### Screening crystals of space group P6/mmm for a target density of states near the Fermi level

We look among 9 crystals of space group P6/mmm for one with a density of states near the Fermi level of 0.124 states/eV per atom, within 0.020 states/eV per atom. The candidates are calculated one after the other with rev-vdW-DF2, using VASP 6.6.1.

Each candidate's volume per atom, known from earlier work of this kind, is given in the table that follows.

```
candidate  volume per atom (Å³)
LaTiAl4                   19.99
ZrB2                      10.22
SrGa2                     25.52
HfSi2                     16.27
HfB2                       9.86
TiB2                       8.50
BaGa2                     28.53
InNi                      17.26
NbAu2                     17.30
```

Within crystals of space group P6/mmm, earlier calculations suggest that a larger volume per atom usually comes with a higher density of states near the Fermi level. That tendency guides which candidate is tried next.

1. First, SrGa2 is calculated, giving 0.450 states/eV per atom.
2. Since the value exceeds the target, the next candidate should have a smaller volume per atom. This is HfSi2, at 16.27 Å³, which yields 0.533 states/eV per atom.
3. The result for HfSi2 runs against the expected tendency and moves away from the target. Other things besides volume per atom must play a part, so the search continues. Since the value exceeds the target, the next candidate should have a smaller volume per atom. This is TiB2, at 8.50 Å³, which yields 0.135 states/eV per atom.

This crystal meets the requirement, and the search is complete.